## Finding the strain along [100] under uniaxial stress that gives HfTiSi2S8 (I-4m2) a desired volume per atom

Suppose we need the volume per atom of HfTiSi2S8 (I-4m2) to be 19.49 Å³, within 0.01 Å³. Calculations with PBEsol in the unnamed plane-wave code tell us which strain along [100] under uniaxial stress achieves this. Calculations are available only at the following settings: -2.25, -1.5, -0.75 and 0 %.

At 0 %, the first run gives 19.68 Å³. The value so far is too high. Since stretching a crystal usually gives it more volume, the next setting to try is -1.5 %, which gives 19.49 Å³. The result lies within the tolerance of the target value, so no further runs are needed.